This search examines 15 crystals that contain gallium for a maximum zone-centre phonon frequency without LO shift of 289.78 cm⁻¹, with a tolerance of 10.00 cm⁻¹. Each candidate is calculated individually with rVV10, using the unnamed plane-wave code.

The table below lists the bulk modulus of the candidates, taken from earlier calculations.

```
candidate  structure  bulk modulus (GPa)
TiGaCl6           R3               20.58
Ga3InS4         P3m1               33.96
GaBP2          P-6m2               49.56
GaSe             R3m               31.38
Ga2TeSe        P-6m2               29.15
GaAsP2Te6         R3               24.27
GaInS2        P6_3mc               32.54
Ga2Fe2O5       P-3m1              104.12
Ga4BiSb3        I4mm               30.73
AlGa2B2N5       Imm2              223.54
Ga2CCl2        P-3m1               48.31
GaInSeS2      Cmc2_1               38.02
GaInSe2          R3m               29.39
Ga2CuS4        P-3m1               44.22
GaInSe2       P6_3mc               29.03
```

Among crystals that contain gallium, a higher bulk modulus has in earlier results mostly gone with a higher maximum zone-centre phonon frequency without LO shift, and the selection is guided accordingly.

Starting with Ga2TeSe, one obtains a maximum zone-centre phonon frequency without LO shift of 274.77 cm⁻¹. This is too low, so a crystal with a higher bulk modulus is taken next. The choice is GaInS2, with a bulk modulus of 32.54 GPa, and it gives 308.06 cm⁻¹. As the result exceeds the target, the next candidate should have a lower bulk modulus. GaInSe2 (R3m), at 29.39 GPa, is chosen and yields 248.71 cm⁻¹. As the result falls short of the target, the next candidate should have a higher bulk modulus. GaSe, at 31.38 GPa, is chosen and yields 286.81 cm⁻¹. This crystal therefore meets the target of 289.78 cm⁻¹, and the search concludes after four runs.